Solution sheet: pressure and the lattice parameter a of Si2GeSn3N8 (Pm)

At which pressure does the lattice parameter a of Si2GeSn3N8 (Pm) reach 8.013 Å, within 0.010 Å? Calculations with PET-MAD-S 1.6 in UPET answer this. We can run the calculation at 0, 2, 4 and 6 GPa only.

The first run is at 0 GPa. It gives 8.131 Å. So far the value is too high. Since pressure usually shortens the lattice parameters, we move to 4 GPa. The result is 7.981 Å. The results at 0 GPa and 4 GPa bracket the target. The next run is at 2 GPa, which lies in between. It gives 8.051 Å. The results for 2 GPa and 4 GPa bracket 8.013 Å. Both miss the tolerance. We report 4 GPa as the closest, with 7.981 Å. A straight line through the two results gives about 3.1 GPa for the target.